## Screening crystals that contain scandium for a given volume per atom

Which of 12 crystals that contain scandium has a volume per atom of 12.053 Å³, within 0.400 Å³? The volume per atom is calculated with PBE in Quantum ESPRESSO, one candidate at a time.

Known for all candidates is the mean atomic mass, listed here:

| candidate | structure | mean atomic mass (u) |
|---|---|---|
| Sc2Cd2P2C | P-6m2 | 55.53 |
| ScAlInN3 | Imm2 | 38.13 |
| YScAl2O6 | R32 | 28.38 |
| ScBO3 | R-3c | 20.75 |
| Sc2InN3 | I4/mmm | 41.13 |
| ScGa2B3As6 | P3m1 | 55.53 |
| Sc2CS | P3m1 | 33.50 |
| ScPb2BiO6 | Amm2 | 76.43 |
| Sc2AlIn3N6 | Pmmm | 45.45 |
| CsK2ScV2O8 | P-3m1 | 34.71 |
| Sc5AlN6 | C2/m | 27.98 |
| YScO3 | P3m1 | 36.37 |

Within crystals that contain scandium, mean atomic mass and volume per atom mostly rise together in earlier results, with a higher mean atomic mass giving a larger volume per atom. This guides which candidate comes next. ScAlInN3 comes first. Its volume per atom is 11.064 Å³. That lies below the target. Choosing a higher mean atomic mass leads to Sc2InN3, at 41.13 u, which gives 12.010 Å³. That meets the target: Sc2InN3, with 12.010 Å³, found in two runs.